Our question is at what share of Se replaced by Te the formation energy of GeSnSe2 (Pmn2_1) reaches -0.2440 eV/atom, allowing a tolerance of 0.0100 eV/atom. To answer it, we run calculations with rev-vdW-DF2 in VASP. Only 0, 25, 50, 75 and 100 % are available as settings for the runs, and any answer must be chosen from among them.

A first run at 25 % gives us -0.3069 eV/atom. The value falls short of the target, but we need a second point to see the trend. At 75 % we obtain -0.1939 eV/atom. A linear estimate from the last two runs points to roughly 53 %. The nearest setting we can use is 50 %, which gives -0.2436 eV/atom. This is close enough to -0.2440 eV/atom to count as a match, so no further runs are needed. In total we made three runs.

The following table sums up each run discussed so far, starting with the earliest.

```json
[
  {"share replaced (%)": 25, "formation energy (eV/atom)": -0.3069},
  {"share replaced (%)": 75, "formation energy (eV/atom)": -0.1939},
  {"share replaced (%)": 50, "formation energy (eV/atom)": -0.2436}
]
```